Finding the thickness of a film with (11-20) faces that gives GaCdSbSe (R3m) a target ionisation energy

The ionisation energy of GaCdSbSe (R3m) should come to 5.121 eV, within 0.010 eV. Runs with r2SCAN in the unnamed code search for the thickness of a film with (11-20) faces that gives it. Settings are limited to 6.5, 10.8, 15.1 and 19.4 Å.

The first run, at 10.8 Å, gives 5.255 eV.

This is above the target. With a single run the direction is unclear, so 15.1 Å is tried next: 5.173 eV.

Still short of the target, the search goes further to 19.4 Å: 5.114 eV.

With this result inside the tolerance, the search is complete.